**Search for the pressure that sets the density of Ga6In2Te3Se5 (P3m1)**

For Ga6In2Te3Se5 (P3m1), the pressure is sought at which the density equals 5.362 g/cm³ to within 0.020 g/cm³. Each run uses vdW-DF-cx in SIESTA 5.4.2. Calculations are available only at 0, 0.5, 1 and 2 GPa.

At 0 GPa, the first run yields 5.182 g/cm³. It is known that pressure raises the density. With the value so far too low, the search moves to 0.5 GPa, which yields 5.279 g/cm³. A linear estimate from the last two runs places the target near 0.93 GPa. The closest setting that can be run is 1 GPa, and it gives 5.364 g/cm³. The target value 5.362 g/cm³ is reached within the tolerance, which ends the search.